I want to find, among 12 crystals that contain molybdenum, one with a bulk modulus of 267.6 GPa within 4.0 GPa. Each candidate is calculated separately with PET-MAD-S 1.6 in UPET 0.3.1.

Here is the mean nearest-neighbour distance of each candidate as known from earlier calculations.

```
candidate  structure  mean nearest-neighbour distance (Å)
TaWMo2As4       Pmm2                                 2.56
TiMo3N4         P2/m                                 2.16
NbWMo2       Heusler                                 2.77
WMo3N4         P-6m2                                 2.15
Ti2NbMoN4       P2/m                                 2.12
TaMoC2         P-6m2                                 2.21
Ta2MoCN2        Amm2                                 2.06
WMoSiGe3          Cm                                 2.64
MoTeO6          Cmcm                                 1.89
WMoSiGe         P3m1                                 2.51
VMoC2           Pmma                                 2.13
AlMo3         P4/mmm                                 2.70
```

In earlier results for crystals that contain molybdenum, the bulk modulus is mostly lower when the mean nearest-neighbour distance is larger. This tells me which candidate to try.

For NbWMo2, my first candidate, I obtain 181.7 GPa. To bring the value up I need a smaller mean nearest-neighbour distance, so I calculate TaMoC2 (2.21 Å) and find 252.0 GPa. A straight line through the last two results puts the target at a mean nearest-neighbour distance of about 2.09 Å. Of the crystals left, Ta2MoCN2 comes nearest (2.06 Å), and it gives 293.7 GPa. I draw a straight line through the last two results. It meets the target at a mean nearest-neighbour distance near 2.15 Å, so I take WMo3N4, with 2.15 Å, and get 275.0 GPa. Linear estimate: a mean nearest-neighbour distance of about 2.19 Å. Among the remaining crystals TiMo3N4 is closest, with 2.16 Å, and I find 266.6 GPa. This crystal meets the requirement, and the search ends.